Target: volume per atom of Fe9CoPdPt (Pm) equal to 11.81 Å³ ± 0.01 Å³, varying the strain along [001] under uniaxial stress. Method: EAM, run in LAMMPS 22 Jul 2025. Calculations are available only at the following settings: -1.6, -0.8, 0, +0.8 and +1.6 %.

The search begins at 0 %, where the value obtained is 11.78 Å³. It is known that stretching a crystal usually gives it more volume. With the present value too low, the next run uses +0.8 % and gives 11.81 Å³. With this result the target of 11.81 Å³ is reached within the tolerance, and the search stops.